Using MACE-MPA-0 in MACE 0.3.16, we calculate the bulk modulus of one candidate after another from 16 crystals that contain carbon until one comes within 9.00 GPa of 50.46 GPa. Earlier calculations give the formation energy for every candidate, as set out in the following table.

```
candidate    structure  formation energy (eV/atom)
Zr5P3C2           R-3m                     -1.1166
CdSiTeC           P3m1                      0.5930
VMoSiC            P3m1                     -0.2088
ZrSi3Ge2C2          Cm                      0.0288
Hf6CN5            C2/m                     -1.7253
TaNbC2          P4/nmm                     -0.5947
NbV2BC2           P3m1                     -0.4512
TiMo3CN           Imm2                     -0.3768
Hf5As4C           R-3m                     -0.8946
Hf3WMo2C3N3       P31m                     -0.5635
Mn2FeC6N6        P-31m                      0.1019
Mg2Co3Ni3C2       Pmmm                     -0.1056
ZrTaPC          P4/mmm                     -0.5450
HfVAlC            P3m1                     -0.5428
Zr6CN5            C2/m                     -1.6345
V4ZnPbC2         P-6m2                     -0.2649
```

Earlier results for crystals that contain carbon show that those with a higher formation energy mostly have a lower bulk modulus. This guides the choice of the next candidate.

First, ZrSi3Ge2C2 is calculated, giving 99.30 GPa.

The result is above the target. We therefore move to a higher formation energy and take CdSiTeC (0.5930 eV/atom), which gives 50.78 GPa.

CdSiTeC meets the target with 50.78 GPa, after two runs.